For SiO2 (C222_1), the biaxial strain in the (001) plane is varied until the band gap is 6.251 eV within 0.007 eV. Each run is an r2SCAN calculation in the unnamed code. Calculations are available at -2, -1, 0, +1 and +2 % and at no other settings.

The first run, at 0 %, gives 6.331 eV. The value is above the target. A single run says nothing about direction, so -2 % is tried as well and gives 6.391 eV. Drawing a straight line through the last two results puts the target near +2.7 %. Next run at +2 %, the nearest available, gives 6.247 eV. With 6.247 eV at +2 %, the search ends after three runs.